# Finding the biaxial strain in the (001) plane that gives IrSn4 (Ccce) the wanted density

Problem: at which biaxial strain in the (001) plane does the density of IrSn4 (Ccce) reach 9.633 g/cm³, to within 0.010 g/cm³? We answer this with PBEsol calculations in VASP. Keep in mind that calculations are available only at -1.5, -0.75, 0, +0.75 and +1.5 %, so the answer has to be one of these settings.

The calculation at -0.75 % comes out at 9.827 g/cm³. So far the result is too high. Recall that stretching a crystal usually lowers its density. Following that, we try 0 % next and obtain 9.736 g/cm³.

A straight line through the last two runs reaches the target at about +0.85 %. The nearest available setting is +0.75 %, which gives 9.702 g/cm³. Fitting a straight line to the last two results suggests +2.27 %. Rounding to the nearest available setting, we run +1.5 % and get 9.631 g/cm³. With 9.631 g/cm³ at +1.5 %, we are within the tolerance, so the search ends here.